# Tuning the mean nearest-neighbour distance of TaAl3 (I4/mmm) by biaxial strain in the (110) plane

At which biaxial strain in the (110) plane does the mean nearest-neighbour distance of TaAl3 (I4/mmm) come to 2.6401 Å, within 0.0050 Å? We answer this with calculations using PET-OMAD-S in UPET 0.3.1. The settings available for the runs were -3.6, -2.4, -1.2 and 0 %, and no others.

The first run, at −1.2 %, gives 2.6750 Å.

The value so far is too high. Since stretching a crystal usually moves its atoms apart, the next setting should lie on the side that corrects this, so we try −2.4 %, which gives 2.6425 Å.

The result is within the tolerance, so the search is complete after two runs in total.